Crystals of three elements: crystal with a given mean nearest-neighbour distance

Question: which of the 14 crystals of three elements has a mean nearest-neighbour distance of 1.69 Å, within 0.05 Å? The mean nearest-neighbour distance is calculated with PBE+D3(BJ) in GPAW, one candidate at a time. Each candidate, with its mean atomic mass, which is already known:

```
candidate,mean atomic mass (u)
HfSn4S10 (C2/m),65
SnTeS (P6_3mc),93
AlBiO3 (cubic perovskite),57
In2SbP (P3m1),96
AsPF10 (P-1),25
AlB5N6 (P-62m),14
Ga2TeS (P-6m2),75
BiSbTe3 (R3m),143
YScCl6 (R3),43
HgCdTe2 (Pmn2_1),142
TiNbS4 (P-6m2),45
NbSeS (P-6m2),68
Zn2IN (P3m1),68
CaMg2Cl6 (C2/m),33
```

Among crystals of three elements, a higher mean atomic mass has mostly gone with a larger mean nearest-neighbour distance in earlier results. The choice of candidate follows this trend.

The first candidate is HgCdTe2. Its mean nearest-neighbour distance: 2.82 Å. Too high, so a crystal with a lower mean atomic mass is next: YScCl6, with mean atomic mass 43 u. It gives 2.51 Å. The result exceeds the target. Next: AlB5N6, whose mean atomic mass is lower (14 u). Result: 1.49 Å. The linear estimate for the mean atomic mass is about 20 u, and of the remaining candidates AsPF10 comes nearest, with 25 u. It gives 1.69 Å. This meets the target of 1.69 Å, so the search ends with this crystal.